We look for a crystal among 11 films that contain silicon whose work function is 4.77 eV, within 0.03 eV. The work function is calculated with r2SCAN, using VASP 6.6.1, for one candidate after the other.

For each candidate we already have the mean nearest-neighbour distance from previous calculations:

| candidate | crystal structure | film | mean nearest-neighbour distance (Å) |
|---|---|---|---|
| NiPdSiGe(100) | Pmn2_1 | 6.7 Å | 2.32 |
| NiRuSiGe(010) | Pmn2_1 | 5.5 Å | 2.36 |
| Cd3Os4Si3(100) | C2/m | 7.0 Å | 2.51 |
| VWSi4(010) | Cmmm | 11.7 Å | 2.51 |
| TiWSi2(100) | Pmn2_1 | 4.0 Å | 2.51 |
| NiRuSi2(100) | P2_1 | 9.1 Å | 2.33 |
| NiPtSi2(010) | Pmc2_1 | 17.3 Å | 2.32 |
| MgIr2Si(110) | Heusler | 4.2 Å | 2.53 |
| CoNiPdSi6(100) | Imm2 | 5.7 Å | 2.31 |
| TiSi(100) | Cmmm | 5.4 Å | 2.65 |
| TiCoSi4(010) | Amm2 | 3.5 Å | 2.34 |

For films that contain silicon, a larger mean nearest-neighbour distance has mostly gone together with a smaller work function in earlier results, and this helps us decide which candidate to try.

1. For CoNiPdSi6(100), the first candidate, the calculated work function is 4.92 eV.
2. Too high. The next choice is NiRuSiGe(010), with a larger mean nearest-neighbour distance of 2.36 Å, and it yields 4.77 eV.

That is close enough to 4.77 eV, and the search among the crystals is complete.